Minimum direct gap of SnC (zinc blende) as a function of thickness of a hydrogen-capped film with (110) faces, and where it meets the target

For SnC (zinc blende), the aim is to find the thickness of a hydrogen-capped film with (110) faces at which the minimum direct gap becomes 1.95 eV, within 0.08 eV. This was done with PBEsol, using SIESTA 5.4.2. Before these calculations, the structures had been relaxed with r2SCAN. I should say that runs are possible at 3.6, 5.3, 7.1 and 8.9 Å and at nothing in between.

The first run, at 3.6 Å, gave 3.48 eV. Next comes 7.1 Å, with a result of 2.22 eV. The reason for this choice is that the first run, at an end of the available settings, gave a value that was too high, which leaves only one side open. That step went the right way but not far enough, so the next run was at 8.9 Å, further on. It gave 1.92 eV. This result is close enough to 1.95 eV, so no further runs are needed. The search took three runs in total.